**Search among crystals that contain cadmium for a target band gap**

Runs with PBE+D4 in VASP are used to find a crystal with a band gap of 0.580 eV, within 0.060 eV. There are 11 crystals that contain cadmium to choose from, and they are calculated one at a time. These calculations start from structures relaxed with PBEsol.

The following table gives the mean atomic mass of each candidate, known beforehand.

```
candidate       structure  mean atomic mass (u)
CdSe          zinc blende                  95.7
MgZnCd2O4              Pm                  47.3
Ga4CdAu            Pmn2_1                  98.0
MgCd3S4              Cmmm                  61.2
MgCdSeS               R3m                  61.9
MgZnCd2Hg2O6           Cm                  67.6
CdSe             wurtzite                  95.7
K2ZnCdBi2           P-6m2                 112.3
Cd4SiS6                Cc                  60.9
SrCd2Ag            P4/mmm                 105.1
Cd4TeSe2S              Pm                  95.9
```

Within crystals that contain cadmium, the band gap is mostly smaller where the mean atomic mass is higher. This rule from earlier results directs the search. A first calculation for Ga4CdAu yields a band gap of 0.000 eV. This is below the target. The next crystal is MgZnCd2Hg2O6, whose mean atomic mass of 67.6 u is lower. It gives 0.000 eV. This result is too low. A crystal with a lower mean atomic mass is therefore next. This is MgZnCd2O4, with a mean atomic mass of 47.3 u. It gives 0.587 eV. The result matches the target of 0.580 eV within the tolerance. The search ends with this crystal.